The question is at which biaxial strain in the (11-20) plane the band gap of MgPbSeS (R3m) reaches 0.72 eV, within 0.01 eV. Calculations with PBE in Quantum ESPRESSO 7.5 answer it. The available settings are limited to -2.4, -1.6, -0.8 and 0 %.

The first run is at 0 %. It gives 0.86 eV. With the starting setting at the edge of what is available and its result above the target, the search can only proceed in one direction. It moves to -1.6 %, where the calculation returns 0.77 eV. Drawing a straight line through the last two results gives about -2.49 % for the target. The nearest setting available is -2.4 %. It yields 0.72 eV. This is within the tolerance of the target. The search stops here.